## Finding the biaxial strain in the (0001) plane that sets the density of BN (P-6m2)

Goal: find the biaxial strain in the (0001) plane that gives BN (P-6m2) a density of 2.329 g/cm³, to within 0.006 g/cm³. Each run is a rev-vdW-DF2 calculation in VASP 6.6.1. We can only run the calculations at -2.4, -1.6, -0.8 and 0 %.

At -1.6 %, the first run gives 2.410 g/cm³. Because stretching a crystal usually lowers its density, a result that is too high calls for a move toward 0 %. That run gives 2.331 g/cm³. That matches 2.329 g/cm³ within the tolerance, and the search is done.